The aim was to find the strain along [110] under uniaxial stress that brings the band gap of AlPO4 (I-4) to 6.023 eV, within 0.005 eV. I calculated it with revPBE in GPAW. All calculations start from structures that I relaxed earlier with PBEsol. Only the settings -1.2, 0, +1.2 and +2.4 % are open to calculation here.

At 0 %, the first run gives 5.998 eV. Since the result is too low and one run cannot show the direction, I ran a second calculation at +1.2 %. The result is 5.959 eV. Drawing a straight line through the last two points puts the target at about -0.8 %. At -1.2 %, the closest available setting, the result is 6.025 eV. I accepted this value, since it lies within the tolerance, and made no further runs.